The search described here concerns the biaxial strain in the (010) plane at which the strain normal to the plane of FeB2 (Pnma) attains 1.00 %, allowing a deviation of 0.09 %. It relies on calculations with PBEsol, run in VASP. Only the settings -2, -1, +1 and +2 % are accessible to calculation.

The search begins at +1 %, where the result is -0.45 %. It is known that a crystal that is stretched in a plane usually gets thinner across it. As the value at this stage is too low, the search proceeds to -1 %, which gives 0.47 %. A linear estimate based on the last two results places the target near -2.2 %. The run is therefore made at -2 %, the closest available setting, and yields 0.96 %. This agrees with the target within the tolerance, so no further calculation is required.